Our target is a volume per atom of 13.7 Å³ for LaZrNO2 (Pmma), within 0.1 Å³, and the setting to vary is the pressure. Each run is an r2SCAN calculation in VASP. The calculations can only be run at a fixed set of settings, however: 0, 2.5, 5 and 10 GPa.

We begin at 0 GPa, which yields 14.4 Å³. Because pressure lowers the volume per atom, a value that is too high points towards 5 GPa. Running that setting yields 14.0 Å³. The linear estimate from the two latest runs is about 8.8 GPa. Running at 10 GPa, the nearest possible setting, gives 13.7 Å³. That lies within the tolerance, and no further runs are needed.